### Controlling the electronic permittivity of ZnO (rock salt) by biaxial strain in the (001) plane

For ZnO (rock salt), we seek the biaxial strain in the (001) plane at which the electronic permittivity comes to 5.637 within 0.006, using PBE calculations in VASP 6.6.1. Calculations are available only at 0, +1.5, +3 and +4.5 %, so the answer must be chosen from these settings.

Starting at 0 % gives 5.540.

A value below the target at the extreme first setting leaves only the settings on one side. Of these, +3 % comes next and yields 5.633. With 5.633 at +3 %, the target of 5.637 is met after two runs.